## Which pressure brings Mg4SiSnO8 (P2/m) to the wanted lattice parameter b?

This report tracks a search: we vary the pressure for Mg4SiSnO8 (P2/m) until its lattice parameter b reaches 2.9442 Å within 0.0030 Å, calculating with SevenNet-0 in SevenNet. At present the workflow accepts just the settings 0, 3, 6 and 12 GPa.

We begin with a run at 0 GPa, which gives 2.9781 Å.

The last run leaves the value too high. It is known that pressure usually shortens the lattice parameters. Accordingly, the next run takes 3 GPa, giving 2.9594 Å.

A straight line through the last two runs reaches the target at about 5.4 GPa. The nearest available setting is 6 GPa, and it gives 2.9424 Å.

The result matches 2.9442 Å within the tolerance, and the search stops after three runs.

We list the runs from this report in the table below, keeping the order in which they were made.

\begin{tabular}{lr}
\hline
pressure (GPa) & b (Å) \\
\hline
0 & 2.9781 \\
3 & 2.9594 \\
6 & 2.9424 \\
\hline
\end{tabular}